We search 10 crystals that contain lutetium for one whose band gap equals 2.471 eV within 0.200 eV. Each candidate in turn gets a calculation with PBE in CP2K 2026.2. The following table collects the formation energy of the candidates, as earlier calculations give it.

| candidate | formation energy (eV/atom) |
|---|---|
| Lu4NbAlO10 (Cc) | −3.210 |
| LuYAl2O6 (R3) | −3.252 |
| Lu2ScIn9 (P-3m1) | −0.317 |
| Lu2Zr3Al3 (Amm2) | −0.131 |
| LuYGaN3 (Imm2) | −1.110 |
| LuAl2BiO6 (P4/mmm) | −2.463 |
| NaLuC4 (Cm) | 0.194 |
| Lu2TaNbO8 (I-4m2) | −3.106 |
| LuGa2InO6 (P-3m1) | −2.163 |
| LuYTa2O8 (P2) | −3.299 |

To choose among the candidates, the search uses what earlier results show for crystals that contain lutetium, namely that a higher formation energy mostly comes with a smaller band gap.

The first candidate, LuYAl2O6, gives 5.289 eV.

Too high, so we pick a crystal with a higher formation energy, namely LuYGaN3 at −1.110 eV/atom. It yields 1.049 eV.

A straight line through the last two results puts the target at a formation energy of about −1.828 eV/atom. Among the crystals left, LuGa2InO6 comes nearest with −2.163 eV/atom, and it gives 1.498 eV.

This is too low, so the next candidate has a lower formation energy: Lu2TaNbO8, with −3.106 eV/atom. It gives 4.198 eV.

The last two points, on a straight line, place the target near a formation energy of −2.503 eV/atom. We choose LuAl2BiO6, whose formation energy of −2.463 eV/atom comes closest, and obtain 2.544 eV.

After five runs, LuAl2BiO6 gives 2.544 eV and meets the target of 2.471 eV.